Finding the thickness of a film with (100) faces that gives GaTlSe2 (I4/mcm) a chosen electron affinity

This search looks for the thickness of a film with (100) faces that gives GaTlSe2 (I4/mcm) an electron affinity of 4.806 eV, to within 0.007 eV. Each run is an HSE06@PBE calculation in GPAW. The crystal structures had been relaxed with LDA before these calculations. The possible settings are 3.9, 7.8, 11.7 and 15.6 Å. Values between them were not calculated.

The first run is made at 3.9 Å. The result is 4.394 eV.

A result that is too low at an extreme setting leaves settings on one side only. The search therefore continued with 11.7 Å. This run gave 4.807 eV. This is close enough to the target. The search took two runs in all.